**Screening crystals that contain germanium for a given density**

This section describes how I searched 10 crystals that contain germanium for a density of 5.2 g/cm³ (within 0.4 g/cm³), computing the density for each candidate in turn with PBEsol in the unnamed code. Each candidate's mean atomic mass is known in advance, as shown in the table below.

| candidate | structure | mean atomic mass (u) |
|---|---|---|
| Ti3NbSi3Ge | Pm | 49.17 |
| Y2Pt2GeSn | P-4m2 | 126.55 |
| Ge2SiN4 | Cc | 32.77 |
| SiGe2Pb | Pmn2_1 | 95.14 |
| Ni2Pd2SiGe | P4mm | 71.82 |
| Pt2SiGe | P2_1 | 122.72 |
| Al2SiGeO7 | Cm | 24.24 |
| TiSiGe2N4 | I-4 | 34.66 |
| Pt4GeTe5 | R-3m | 149.09 |
| IrGe | C2/m | 132.43 |

To choose among the candidates, I relied on earlier results for crystals that contain germanium: in these, the density is mostly higher where the mean atomic mass is higher. For the first candidate, SiGe2Pb, the calculation gives 6.1 g/cm³. Because this is too high, I picked Ni2Pd2SiGe next, with a lower mean atomic mass (71.82 u). The calculation yields 9.3 g/cm³. This does not follow the rule of thumb: Ni2Pd2SiGe lies further from the target. The mean atomic mass alone therefore does not decide the result, and I continued. Since the result exceeds the target, the next candidate has a lower mean atomic mass. I took Al2SiGeO7 (24.24 u) and obtained 3.8 g/cm³. From a linear estimate based on the last two results, the target corresponds to a mean atomic mass near 36.35 u. The closest remaining candidate is TiSiGe2N4, with 34.66 u. Its result is 4.4 g/cm³. The last two results, joined by a straight line, point to a mean atomic mass of about 48.55 u. Among those left, Ti3NbSi3Ge is closest, at 49.17 u. It yields 5.5 g/cm³. With this result, the crystal meets the target value 5.2 g/cm³, and no further candidates were needed.